The aim is to find the pressure at which AlB3N4 (P-6m2) has a volume per atom of 9.367 Å³, to within 0.060 Å³. The runs use MACE-MPA-0+D3(BJ) in MACE 0.3.16. Calculations can be done at 0, 2, 4 and 6 GPa and at no other setting.

A first run at 0 GPa comes out at 10.562 Å³. We are too high at the moment. Since pressure lowers the volume per atom, 2 GPa is the sensible next step. It comes out at 10.132 Å³. A straight line through the last two runs reaches the target at about 5.6 GPa. The nearest available setting is 6 GPa, which gives 9.352 Å³. Good enough. The search is finished.